Which of 11 films with (001) faces that contain iron has a surface energy of 1.293 J/m², within 0.070 J/m²? Candidates are calculated one at a time with PBEsol in the unnamed plane-wave code. The mean nearest-neighbour distance of every candidate is known from earlier calculations and is listed below.

```
candidate      crystal structure    film  mean nearest-neighbour distance (Å)
FeCo(001)                   Imma   4.0 Å                                2.338
Fe2As(001)                P4/nmm   5.8 Å                                2.452
Al3Fe4(001)               I4/mmm   9.8 Å                                2.459
MnGaFeAs(001)               P2_1  14.0 Å                                2.372
BaFe2Se3(001)               Pnma   8.9 Å                                2.452
FeNi(001)                   Pmma  17.2 Å                                2.444
FeSbTe(001)               P2_1/c  17.6 Å                                2.472
Mn2Fe3(001)                 C2/m  13.3 Å                                2.387
FeCo4Ni4(001)             I4/mmm   3.5 Å                                2.360
Al3Fe2(001)               I4/mmm  14.2 Å                                2.415
FeMoSi2(001)                P2_1  14.0 Å                                2.343
```

For films with (001) faces that contain iron, the surface energy is mostly lower where the mean nearest-neighbour distance is larger, according to earlier results. The next candidate is chosen on this basis.

First, FeCo4Ni4(001) is calculated. Its surface energy is 2.790 J/m². The result lies above the target, so the search moves to a larger mean nearest-neighbour distance. FeNi(001), at 2.444 Å, gives 2.433 J/m². Too high. A candidate with a larger mean nearest-neighbour distance is next, FeSbTe(001) (2.472 Å), which gives 0.928 J/m². The linear estimate from the last two results is a mean nearest-neighbour distance of about 2.465 Å. The closest candidate left is Al3Fe4(001), at 2.459 Å, which gives 1.255 J/m². Al3Fe4(001) meets the target with 1.255 J/m².